# Target minimum direct gap in crystals of four elements

Which of 12 crystals of four elements has a minimum direct gap of 1.164 eV, within 0.100 eV? The minimum direct gap is calculated with r2SCAN in GPAW, one candidate at a time.

Values of formation energy from earlier calculations are available for all candidates and are shown in the following table.

```
candidate	structure	formation energy (eV/atom)
TiZnCu2Se4	I-42m	-0.718
Hg2SiH2O5	Imm2	-1.254
TiCdCu2Se4	I-42m	-0.700
ZrTiPb2O6	Pmm2	-2.615
ZrSnPb2O6	P4/mmm	-2.128
CsSnIBr2	P4/mmm	-1.371
TaNbAl2O8	Cm	-3.142
ZrHf2SiO8	Pm	-3.389
AlGa2SbAs2	P3m1	-0.367
GaInCdSe4	P222	-0.732
Zn2CdSeS2	P3m1	-0.851
SrTe2C2N2	C2/c	-0.266
```

Among crystals of four elements, a higher formation energy has mostly gone with a smaller minimum direct gap in earlier results, and the search uses this as a guide.

The first candidate is TiZnCu2Se4, with a minimum direct gap of 0.765 eV. The result falls short of the target. Moving to a lower formation energy, we take Hg2SiH2O5 (-1.254 eV/atom), which gives 1.585 eV. Joining the last two results by a straight line gives a formation energy of roughly -0.979 eV/atom. Among those left, Zn2CdSeS2 is nearest at -0.851 eV/atom. It yields 1.193 eV. The search therefore ends: this is the crystal sought.